The biaxial strain in the (001) plane at which TiGa3 (I4/mmm) attains a mean nearest-neighbour distance of 2.683 Å, within 0.002 Å, is sought through calculations with PBEsol in GPAW. Values exist only at -0.5, 0, +0.5 and +1 %, with no intermediate settings.

The search starts at 0 %, with 2.657 Å. It is known that stretching a crystal usually moves its atoms apart. As the value obtained so far is too low, +0.5 % is chosen next and yields 2.670 Å. A linear estimate places the target at about +1.00 %. The run at the nearest setting, +1 %, yields 2.683 Å. The result matches the target of 2.683 Å within the tolerance, so the search ends after three runs.

The following table lists all runs in chronological order.

```
strain (%)  mean nearest-neighbour distance (Å)
0                                         2.657
0.5                                       2.670
1                                         2.683
```